Which of 9 crystals that contain gallium reaches a minimum direct gap of 3.42 eV, within 0.10 eV? We answer this with PBE in VASP 6.6.1, calculating one candidate at a time.

The following table lists the mean nearest-neighbour distance for each candidate, taken from earlier calculations.

| candidate | structure | mean nearest-neighbour distance (Å) |
|---|---|---|
| ScAlGaN3 | I4mm | 2.0429 |
| AlGa4As4P | Cm | 2.4456 |
| Ga2AsP | C2 | 2.4162 |
| AlGaB2N4 | P3m1 | 1.6554 |
| Ga3AlN4 | P3m1 | 1.9417 |
| YGa4N5 | R-3m | 2.1917 |
| Ga3InN4 | P-6m2 | 2.0137 |
| VGaSb4O10 | Cm | 1.9003 |
| Mg2GaInO5 | P6_3/mmc | 1.9955 |

For crystals that contain gallium, earlier results link a larger mean nearest-neighbour distance to a smaller minimum direct gap in most cases, and the choice of the next candidate follows this trend.

We start with Mg2GaInO5, whose minimum direct gap comes out as 2.09 eV. Too low, so we choose AlGaB2N4, whose mean nearest-neighbour distance is smaller at 1.6554 Å. Its result is 3.65 eV. Since the value is too high, we move to a larger mean nearest-neighbour distance and calculate VGaSb4O10 (1.9003 Å), which yields 2.19 eV. The results so far and the search rule suggest that the wanted crystal should have a mean nearest-neighbour distance between 1.6554 Å and 1.9003 Å. No untried candidate falls in this range, so the search stops here. Across three runs, the closest value is 3.65 eV, for AlGaB2N4.